Our task is to find the biaxial strain in the (001) plane at which ZrHfO4 (P-4m2) has a strain normal to the plane of -0.59 %, within 0.06 %. Calculations with PET-MAD-S 1.6, run in UPET, will answer it. Only the settings -1.6, -0.8, +0.8 and +1.6 % are open to calculation, and no values in between can be tried.

Starting at +0.8 %, we find -0.31 %.

So far the value is too high. Physics gives a clear hint here: a crystal that is stretched in a plane usually gets thinner across it. Following that hint, we move to +1.6 % and obtain -0.58 %. This meets the tolerance, and no further runs are needed.